Tuning the mean nearest-neighbour distance of RhPb2 (I4/mcm) by thickness of a film with (101) faces

The aim is to find the thickness of a film with (101) faces at which the mean nearest-neighbour distance of RhPb2 (I4/mcm) reaches 2.777 Å, within 0.002 Å. This is determined by a series of PBEsol calculations in Quantum ESPRESSO 7.5. Within this study, a crystal can be evaluated at 4.4, 6.6, 8.8 and 11 Å only.

The search begins at 8.8 Å, where the result is 2.760 Å. This is below the target, and a single run does not show in which direction to move. A second run is therefore made at 6.6 Å, giving 2.741 Å. Since the last change led away from the target, 11 Å, on the other side, is tried next and gives 2.776 Å. With this result inside the tolerance, the search is complete after three runs.